# Finding a wanted formation energy among crystals of space group R3

This section searches 11 crystals of space group R3 for a crystal with a formation energy of −2.769 eV/atom, allowing a deviation of 0.100 eV/atom. Calculations with PBE in CP2K 2026.2 are carried out for one candidate after another. From earlier calculations, the mean nearest-neighbour distance is known for every candidate. The values are shown below.

| candidate | mean nearest-neighbour distance (Å) |
|---|---|
| In4Ni3Pt | 2.665 |
| Ir4Si3Ge | 2.492 |
| LiTaNbHO6 | 1.762 |
| Os4GeSn3 | 2.584 |
| Nb3V3GaGe | 2.548 |
| SiGe7 | 2.466 |
| LaLuYScO6 | 2.183 |
| Mg2HfSiO6 | 1.897 |
| Li2ZrWO6 | 1.961 |
| Pd4TeS7 | 2.271 |
| Pd4Te7S | 2.726 |

The choice is guided by earlier results for crystals of space group R3, in which a larger mean nearest-neighbour distance was mostly accompanied by a higher formation energy.

The search begins with Nb3V3GaGe, and the calculation gives −0.203 eV/atom.

This is too high, so the next candidate should have a smaller mean nearest-neighbour distance: Li2ZrWO6, with 1.961 Å. It gives −2.607 eV/atom.

A straight line through the last two results places the target at a mean nearest-neighbour distance of about 1.921 Å. Of the remaining candidates, Mg2HfSiO6 comes nearest, with 1.897 Å, and it gives −2.882 eV/atom.

The search ended without a match. Judging from the results so far and the rule that guided the search, the sought crystal should have a mean nearest-neighbour distance between 1.897 Å and 1.961 Å, but none of the untried candidates falls in that range. The closest result, −2.882 eV/atom, belonged to Mg2HfSiO6.